Looking among crystals of space group P3m1 that contain carbon for one with the wanted longitudinal speed of sound

We want to find, among 15 crystals of space group P3m1 that contain carbon, one with a longitudinal speed of sound of 5.9 km/s, give or take 0.2 km/s. I calculate the longitudinal speed of sound with PET-OMat-S in UPET for one candidate after the other. Here are the candidates with their mean atomic masses, which are known in advance:

```
candidate,mean atomic mass (u)
V3Al2WC2,51.83
Ti2CrSiC4,27.98
Zr2NbCN2,52.56
VW2CN2,76.44
TiSi3C4,22.52
Hf2NbCN2,81.65
TaSi5C6,32.79
Zr2HfCN2,66.83
SiC2,17.37
NbCr2Al2MoC2,46.35
TiTaNb2C2,73.11
Ti2NbCN2,38.11
Hf5NbCN5,88.95
InSiCN,42.23
ZrHf2CN2,81.37
```

In earlier results for crystals of space group P3m1 that contain carbon, the ones with a higher mean atomic mass were mostly the ones whose longitudinal speed of sound was lower, and that guided the order of the search.

First came Zr2HfCN2. Its longitudinal speed of sound came out at 6.9 km/s. The value is too high, so the next choice was ZrHf2CN2, whose mean atomic mass is higher at 81.37 u. It came out at 6.2 km/s. A linear estimate from the last two results points to a mean atomic mass of about 87.60 u. I took Hf5NbCN5, the nearest of those left with 88.95 u, and got 6.0 km/s. That matches the target of 5.9 km/s within the tolerance, so this is the crystal I was looking for. It took three runs to find it.